Suppose we want a crystal with a Young's modulus of 213.19 GPa, give or take 7.00 GPa, among 8 crystals of space group F-43m that contain germanium. We calculate the Young's modulus of the candidates one by one with r2SCAN, using VASP.

Earlier calculations already give the formation energy of each candidate, as listed in the following table.

```
candidate  formation energy (eV/atom)
SiGeO4                        -2.3386
GeSnO4                        -1.4947
FeCoRuGe                      -0.2143
TiMnIrGe                      -0.5223
HfMnIrGe                      -0.4262
MnCoRhGe                      -0.4439
TiGeO4                        -2.4445
ZrMnIrGe                      -0.3769
```

Among crystals of space group F-43m that contain germanium, earlier results show that the Young's modulus is mostly higher when the formation energy is higher. This guided which candidate we tried. The first candidate is SiGeO4, and its Young's modulus comes out as 115.97 GPa. Since we are below the target, we look for a higher formation energy. For GeSnO4 it is -1.4947 eV/atom, and the result is 58.93 GPa. Against the rule of thumb, GeSnO4 takes us further from the target. The formation energy is clearly not the whole story, but the search goes on. We need to bring the value up, so the next crystal should have a higher formation energy. We pick ZrMnIrGe (-0.3769 eV/atom) and get 228.30 GPa. Drawing a straight line through the last two results, we expect the target near a formation energy of -0.4766 eV/atom. The closest remaining candidate is MnCoRhGe (-0.4439 eV/atom), which yields 209.71 GPa. That matches the target of 213.19 GPa, and so this crystal is the one sought. The search took four runs in total.